This search looks for a crystal with a formation energy of -1.0864 eV/atom, within 0.0400 eV/atom, among 11 crystals that contain gallium. Each candidate in turn gets a PBEsol calculation in VASP 6.6.1.

The mean atomic mass of each candidate is already known and appears in the table below.

\begin{tabular}{lrr}
\hline
candidate & structure & mean atomic mass (u) \\
\hline
Na2Ga2Si3GeO12 & P1 & 27 \\
Ga5SbAs2P2 & I-4m2 & 68 \\
Al3Ga3AsN5 & P3m1 & 36 \\
AlGa7In4As6P6 & P1 & 67 \\
GaIn4SbAs4 & Imm2 & 95 \\
La2AlGaNi8 & P-6m2 & 70 \\
YGa2BN4 & Pm & 37 \\
Y4AlGaIn4N10 & Pm & 53 \\
Ga5SbP2N2 & R3m & 56 \\
Ga2InAsP2 & I-4m2 & 65 \\
Y2Al5GaN8 & P4/mmm & 31 \\
\hline
\end{tabular}

Earlier results for crystals that contain gallium show that those with a higher mean atomic mass mostly have a higher formation energy. This guides the choice of the next candidate.

The search begins with Ga5SbP2N2. Its formation energy comes out at -0.0929 eV/atom. This is too high, so the next candidate has a lower mean atomic mass: Na2Ga2Si3GeO12, at 27 u. It gives -2.3770 eV/atom. From a straight line through the two latest points, the target lies at a mean atomic mass of about 43 u. Among the rest, YGa2BN4 with 37 u is closest. It returns -0.6613 eV/atom. The last two results suggest, by a linear estimate, a mean atomic mass of about 35 u, so the next candidate is Al3Ga3AsN5 (36 u). Its result is -0.7241 eV/atom. Since the value is too high, the next choice is Y2Al5GaN8, with a lower mean atomic mass of 31 u. The calculation returns -1.0778 eV/atom. With this result, the crystal matches the target, and the search finishes.